### Screening crystals of three elements by effective electron mass

I searched 9 crystals of three elements for an effective electron mass of 0.36 mₑ, allowing 0.03 mₑ. The calculations were made with r2SCAN in VASP, one candidate after another.

The table below lists the minimum direct gap of each candidate, as known from earlier calculations.

```
candidate        minimum direct gap (eV)
LiSbS3 (R3c)                         0.8
Mg2GeO4 (I-42d)                      3.9
Al8As5P3 (P2)                        1.8
Sc4AsN3 (Cm)                         1.8
Li7SbO6 (R3)                         4.7
Al2Hg3S6 (R3)                        1.5
Zr2HfO6 (P-3m1)                      4.2
CaZn5O6 (P3m1)                       1.2
InAuS2 (R-3m)                        1.5
```

For crystals of three elements, earlier results indicate that the effective electron mass is mostly larger where the minimum direct gap is larger. The choice of candidates followed this.

The first calculation, for CaZn5O6, gave 0.24 mₑ.

As the value was too low, I moved to Al8As5P3, whose minimum direct gap of 1.8 eV is larger. It gave 0.31 mₑ.

To bring the value up, the next crystal needed a larger minimum direct gap. I took Zr2HfO6, with 4.2 eV, and the result was 0.94 mₑ.

The result being too high, the next candidate was Mg2GeO4, which has a smaller minimum direct gap (3.9 eV). It gave 0.37 mₑ.

That result identifies the crystal I was looking for, and no further candidates were examined.